A crystal with a given defect formation energy among fluorine vacancies

Goal: a defect formation energy of 4.193 eV ± 0.100 eV among 11 fluorine vacancies. Candidates are calculated one by one (SevenNet-l3i5, SevenNet). Each candidate's maximum shift of a host atom, taken from earlier calculations, is listed below.

```json
[
  {"candidate": "BaClF", "crystal structure": "P4/nmm", "defect": "F vacancy, cell of 23 atoms", "max. shift of a host atom (Å)": 0.12},
  {"candidate": "RbKAl2F8", "crystal structure": "Cmmm", "defect": "F vacancy (site 1 of 3), cell of 23 atoms", "max. shift of a host atom (Å)": 0.18},
  {"candidate": "K2Na3F5", "crystal structure": "R-3m", "defect": "F vacancy (site 2 of 3), cell of 29 atoms", "max. shift of a host atom (Å)": 0.20},
  {"candidate": "Ag2F", "crystal structure": "CdI2 type", "defect": "F vacancy, cell of 26 atoms", "max. shift of a host atom (Å)": 0.09},
  {"candidate": "CaClF", "crystal structure": "P6_3/mmc", "defect": "F vacancy, cell of 23 atoms", "max. shift of a host atom (Å)": 0.19},
  {"candidate": "CaPbF4", "crystal structure": "R-3m", "defect": "F vacancy (next to 1 Ca, 6 F and 3 Pb), −1% biaxial strain in the (0001) plane, cell of 23 atoms", "max. shift of a host atom (Å)": 0.35},
  {"candidate": "Na3ZrF8", "crystal structure": "Cmcm", "defect": "F vacancy (next to 1 Na and 1 Zr), cell of 23 atoms", "max. shift of a host atom (Å)": 0.77},
  {"candidate": "RbMgF3", "crystal structure": "cubic perovskite", "defect": "F vacancy, cell of 34 atoms", "max. shift of a host atom (Å)": 0.24},
  {"candidate": "BaSr3F8", "crystal structure": "Pm-3m", "defect": "F vacancy, cell of 23 atoms", "max. shift of a host atom (Å)": 0.13},
  {"candidate": "AlF3", "crystal structure": "Cmcm", "defect": "F vacancy (site 4 of 4), cell of 23 atoms", "max. shift of a host atom (Å)": 0.09},
  {"candidate": "Mg3NF3", "crystal structure": "Pm-3m", "defect": "F vacancy, cell of 27 atoms", "max. shift of a host atom (Å)": 0.08}
]
```

For fluorine vacancies, earlier results link a larger maximum shift of a host atom mostly to a lower defect formation energy. The next candidate is picked accordingly.

For the F vacancy in RbMgF3, tried first, the defect formation energy comes out at 5.508 eV.

The result is too high. The F vacancy in CaPbF4, with the larger maximum shift of a host atom of 0.35 Å, follows and gives 4.819 eV.

Too high, hence the F vacancy in Na3ZrF8, with maximum shift of a host atom 0.77 Å, which is larger. It gives 1.551 eV.

The search closes without a find. Between 0.35 Å and 0.77 Å, where the results and the guiding rule put the maximum shift of a host atom of the wanted crystal, there is no untried candidate. Of all results, the one for the F vacancy in CaPbF4 came closest, at 4.819 eV.